## Locating the biaxial strain in the (001) plane at which Fe2Ni5 (C2/m) reached the desired maximum atomic spin moment

Calculations with PBEsol in Quantum ESPRESSO were made to find at which biaxial strain in the (001) plane the maximum atomic spin moment of Fe2Ni5 (C2/m) would come to 2.687 μB, with a tolerance of 0.005 μB. Calculations could be performed at 0, +1.5, +3 and +4.5 %, and at these settings alone.

The value obtained in the first run, at 0 %, was 2.649 μB. A value that was too low came from the first run, which had used the outermost setting. This left settings on a single side, and the run with +1.5 % that came next gave 2.689 μB. This result met the target of 2.687 μB within the tolerance, which ended the search after two runs. An interpolation between the runs placed a value of exactly 2.687 μB at about +1.42 %.